# Choosing among crystals of the Cu3Au type to match a set Debye temperature

Using PET-OMAD-S in UPET 0.3.1, we look through 12 crystals of the Cu3Au type one by one for a Debye temperature of 165.1 K, within 10.0 K.

Earlier calculations provide the volume per atom for every candidate, shown here.

| candidate | volume per atom (Å³) |
|---|---|
| ScPd3 | 15.36 |
| YIn3 | 23.75 |
| AlPb3 | 27.60 |
| NiW3 | 14.42 |
| NbRh3 | 14.20 |
| VIr3 | 13.65 |
| ScIn3 | 21.99 |
| LiLa3 | 30.82 |
| CuRh3 | 13.07 |
| CaLa3 | 35.75 |
| LaSn3 | 26.60 |
| LaIn3 | 25.98 |

Earlier results for crystals of the Cu3Au type show that those with a larger volume per atom mostly have a lower Debye temperature, which guides the choice. Starting with CuRh3, the result is 417.2 K. Since the value is too high, a crystal with a larger volume per atom comes next. That is AlPb3, at 27.60 Å³, and it yields 103.0 K. The linear estimate from the last two results is a volume per atom of about 24.73 Å³. The closest remaining candidate is YIn3, at 23.75 Å³, which gives 228.7 K. From a straight line through the last two results, the volume per atom we want is about 25.70 Å³. The nearest remaining candidate is LaIn3 (25.98 Å³), giving 211.2 K. The result is too high. Choosing a larger volume per atom, we take LaSn3, whose volume per atom is 26.60 Å³, and get 164.4 K. The result meets the target of 165.1 K, so this is the crystal we wanted.